We look for the biaxial strain in the (001) plane at which GeSnN2 (Ima2) has a band gap of 0.56 eV, within 0.01 eV, using PBEsol in VASP. Runs are possible only at the following settings: -2.25, -1.5, -0.75 and 0 %.

The search begins with a run at 0 %, which gives 0.63 eV.

An extreme setting was used first, and the result was too high. The remaining candidates all lie on one side of it. Next is -1.5 %, with a result of 0.56 eV.

That is close enough to the target of 0.56 eV, and the search stops.